Here the biaxial strain in the (0001) plane is varied until the density of states near the Fermi level of VSnSe2S2 (P3m1) lies within 0.005 states/eV per atom of 0.333 states/eV per atom. Every run uses PBE+D3(BJ) and the program VASP. Runs are available at -1.6, -0.8, 0, +0.8 and +1.6 % only, so the answer must be sought among these settings.

A first calculation at 0 % yields 0.386 states/eV per atom. We are above the target, but with only one point we cannot say which way to move. A run at −0.8 % gives 0.349 states/eV per atom. The last step went the right way but not far enough, so we go further, to −1.6 %. This gives 0.323 states/eV per atom. Between −1.6 % and −0.8 % there are no further settings, and although their results straddle 0.333 states/eV per atom, neither is close enough. We report −1.6 % as the closest, at 0.323 states/eV per atom. Drawing a straight line between the two results, the target would be met at about −1.29 %.

The table that follows lists each run in turn, in the order in which it was made.

| strain (%) | DOS within 0.2 eV of the Fermi level (states/eV per atom) |
|---|---|
| 0 | 0.386 |
| −0.8 | 0.349 |
| −1.6 | 0.323 |